Tuning the minimum direct gap of ZrO2 (fluorite) through the pressure

To find the pressure at which ZrO2 (fluorite) attains a minimum direct gap of 3.881 eV, within 0.010 eV, we performed a series of PBEsol calculations with GPAW. Since runs are possible only at 0, 4, 8, 12 and 16 GPa, the answer is restricted to these values.

We began at 0 GPa, where the calculation yields 3.774 eV. The opening run used an extreme setting and fell short of the target. This left settings on only one side to test, so 4 GPa was tried next and yielded 3.826 eV. From a linear estimate through the previous two runs, the target should lie at about 8.2 GPa. The closest setting that can be used is 8 GPa, and it gives 3.876 eV. This is close enough to the target of 3.881 eV to fall within the tolerance, which ended the search.